### Selecting from crystals that contain nitrogen by maximum zone-centre phonon frequency without LO shift

The maximum zone-centre phonon frequency without LO shift is to be 442.1 cm⁻¹, within 20.0 cm⁻¹, for one of 12 crystals that contain nitrogen. Candidates are calculated singly with MACE-MPA-0, using MACE. The mean atomic mass, already known for each candidate, is listed below.

| candidate | structure | mean atomic mass (u) |
|---|---|---|
| Al3Ga2BN6 | P3m1 | 26.27 |
| Li5TiAs2N | P4/mmm | 27.38 |
| TiMoN | Imma | 52.61 |
| Hf3VN4 | Pm-3m | 80.31 |
| Ti5C2N3 | I4/mmm | 30.54 |
| Zr2CN4 | P-3m1 | 35.78 |
| Sc8GaInN10 | P-1 | 34.21 |
| Al4Ga4As5N3 | Pm | 50.22 |
| MgVN2 | P3m1 | 25.82 |
| TaV2CN2 | Amm2 | 53.81 |
| Al3Ga2InN6 | Pm | 34.94 |
| Zr2Hf3CN4 | Immm | 78.60 |

We are guided by earlier results for crystals that contain nitrogen: where the mean atomic mass is higher, the maximum zone-centre phonon frequency without LO shift is mostly lower.

Starting with TaV2CN2, the calculated maximum zone-centre phonon frequency without LO shift is 586.6 cm⁻¹. Too high, so Zr2Hf3CN4 is tried next, with its higher mean atomic mass of 78.60 u. Result: 544.1 cm⁻¹. Above target, so the next candidate has a higher mean atomic mass. This is Hf3VN4, at 80.31 u, giving 455.7 cm⁻¹. This crystal therefore meets the requirement, which ends the search.